# Setting the band gap of NaNO2 (Imm2) by varying the pressure

At which pressure does the band gap of NaNO2 (Imm2) come to 2.736 eV, within 0.020 eV? This question is answered here with r2SCAN calculations in VASP 6.6.1. The geometries were not relaxed as part of these calculations, but had been relaxed beforehand with PBEsol. Only the settings 0, 2.5, 5 and 10 GPa were available for the runs.

A first run was made at 0 GPa and gave 2.825 eV.

Run one used an end setting and came out too high. That leaves settings on one side only. Next is 2.5 GPa, which gives 2.732 eV.

As this falls within the allowed deviation from 2.736 eV, the search stopped here, having taken two runs in total.